I looked for a crystal with a volume per atom of 9.10 Å³, within 1.00 Å³, among 15 crystals that contain hafnium, working through them one at a time with PBE in VASP. The mean atomic mass was known beforehand for all candidates, and I have listed it in the table below.

```
candidate	structure	mean atomic mass (u)
ZrHf2C3	C2/m	81
HfNiP2	P6/mmm	75
HfB3	Im-3m	53
Hf2TaN4	spinel	85
HfH6	Pm-3m	26
Hf4Si4HO16	C2	43
Hf4Cl3	F-43m	117
Hf3Cu	ReO3 type	150
HfH8	F-43m	21
Hf3AlN4	Pm-3m	77
CsHf2Os	P6_3/mmc	170
Hf3SnS4	P4/mmm	98
HfSi2O6	I4/mmm	37
ZrHfSe4	P4/mmm	98
Hf4Cl3	Im-3m	117
```

In earlier results for crystals that contain hafnium, the ones with a higher mean atomic mass mostly have a larger volume per atom too, so I picked candidates with that in mind.

The first candidate was Hf3Cu, with a volume per atom of 29.53 Å³. Since the result was above the target, I moved to Hf4Si4HO16, with a lower mean atomic mass of 43 u, and got 10.63 Å³. From a straight line through the last two results I estimated a mean atomic mass of about 34 u, and HfSi2O6, at 37 u, was the closest one still untried. Its result was 9.07 Å³. This is therefore the crystal the search was meant to find, reached after three runs.